### Determination of the biaxial strain in the (0001) plane that sets the in-plane stress of AlGaIn2N4 (P3m1)

This section determines the biaxial strain in the (0001) plane for which AlGaIn2N4 (P3m1) has an in-plane stress of 3.0 GPa, with a tolerance of 0.3 GPa. The calculations were done with VASP at the PBEsol level. Permitted settings for the runs: -1, -0.5, +0.5 and +1 %.

The first run, at +0.5 %, gives 1.5 GPa. Given that the present value is too low and that more stretching needs more tensile stress, the appropriate next setting is +1 %. It gives 2.9 GPa. The result is within the tolerance, so no further runs are needed. Total: two runs.